We look among 9 crystals of four elements for an effective electron mass of 0.250 mₑ, within 0.010 mₑ. The effective electron mass is computed for a single candidate at a time, using GLLB-SC in GPAW 26.7.0. The crystal structures were relaxed beforehand with a different method, HSE06.

Past calculations have worked out the band gap for each of these crystals. The table below collects them.

```
candidate    structure  band gap (eV)
Li8SiSnO8         Amm2            6.5
Cs2AgBiCl6       Fm-3m            3.4
ZnSnAsP     I2_12_12_1            0.9
Cd2SiGeP4          I-4            2.2
Si2GeSn3N8          Cm            2.5
Ba2TaBiO6         C2/m            4.3
GaBAsP             R3m            1.2
CdPb2SeS2        P-3m1            1.3
B8SbAsP6          Amm2            1.5
```

A rule of thumb guides the next pick. In earlier results for crystals of four elements, those with a larger band gap mostly have a larger effective electron mass.

ZnSnAsP comes first. It gives 0.050 mₑ. To bring the value up, we need a larger band gap. Si2GeSn3N8 has 2.5 eV and gives 0.250 mₑ. So the search has found its crystal. It took two runs.